Search for a target density of states near the Fermi level among crystals that contain tantalum

Calculations with r2SCAN in VASP, carried out for one candidate at a time, are used to find which of 11 crystals that contain tantalum has a density of states near the Fermi level of 0.616 states/eV per atom within 0.020 states/eV per atom. Before these calculations, the structures had been relaxed using PBEsol.

The following table gives the known mean atomic mass of every candidate.

| candidate | structure | mean atomic mass (u) |
|---|---|---|
| ZrTa2 | I4/mmm | 151.0 |
| Ti2Ta2Si3Ge | Pm | 76.8 |
| Ba2TiTaO6 | P4/mmm | 59.9 |
| TaNbSi2 | R-3m | 82.5 |
| TaBiTe4 | R-3m | 150.1 |
| Hf2TiTaSi4 | Pmmm | 87.3 |
| TaNbSi2 | Pmm2 | 82.5 |
| ZrTa2Ge3 | P-3m1 | 111.8 |
| TaCo6Mo | P4/mmm | 78.8 |
| Ti2Ta2NbIr5 | P4/mmm | 151.2 |
| TaVN2 | P3m1 | 65.0 |

For crystals that contain tantalum, previous results show a higher density of states near the Fermi level in most cases where the mean atomic mass is higher. This relation directs the search. The search begins with Ti2Ta2NbIr5, whose density of states near the Fermi level comes out as 0.714 states/eV per atom. A result above the target calls for a crystal with a lower mean atomic mass. The next candidate, TaBiTe4 (150.1 u), gives 0.625 states/eV per atom. This crystal is therefore the one sought, and the search ends.